## Finding the wanted formation energy among crystals of space group P4/mmm

Which of 10 crystals of space group P4/mmm has a formation energy of -2.3507 eV/atom, to within 0.1000 eV/atom? I answer it with r2SCAN in VASP, one candidate after another.

Here is the mean nearest-neighbour distance for each candidate, as known from earlier calculations.

| candidate | mean nearest-neighbour distance (Å) |
|---|---|
| CsHgIBr2 | 3.0973 |
| K2PdF4 | 2.1955 |
| NbAl3Mo4 | 2.6346 |
| NaTi2BiO6 | 2.0801 |
| La2TiRuO6 | 2.1023 |
| CuAg | 2.7148 |
| Pb4Te3Se | 3.1801 |
| SrHf2PbO6 | 2.2220 |
| ZrNbMo2N4 | 2.1810 |
| Ga2Cu | 2.5127 |

I let earlier results for crystals of space group P4/mmm guide the choice. In those, the formation energy is mostly higher where the mean nearest-neighbour distance is larger.

My first calculation is for La2TiRuO6 and gives -2.9720 eV/atom.

Since the result lies below the target, I pick K2PdF4, whose mean nearest-neighbour distance is larger at 2.1955 Å. It gives -2.4000 eV/atom.

That is within the tolerance, so this is the crystal the search was for.